At which thickness of a film with (10-10) faces does the minimum direct gap of CdS (wurtzite) reach 1.957 eV, within 0.030 eV? Calculations with PBEsol in GPAW 26.7.0 answer this. The choice is limited to 3.6, 7.2, 10.7 and 14.3 Å, since runs are possible only there.

The first result, at 7.2 Å, is 1.573 eV. This is too low, and one run does not show which way to go, so a second run follows at 10.7 Å. It gives 1.418 eV. The value moved away from the target, so the search turns to 3.6 Å. It gives 1.962 eV. This is within the tolerance, so the search ends after three runs.